For Ba2TiSnO6 (Fm-3m), I searched for the pressure that sets its volume per atom to 13.23 Å³, within 0.03 Å³, using rigid-ion Morse in LAMMPS. I could only run the calculations at 0, 2, 4, 6 and 8 GPa, so the answer has to come from those settings.

My first run, at 0 GPa, gives 13.40 Å³.

So far the value was too high. It is well established that pressure lowers the volume per atom, so the next setting to try was 2 GPa, and it gave 13.24 Å³. This falls within the tolerance, and I stopped there.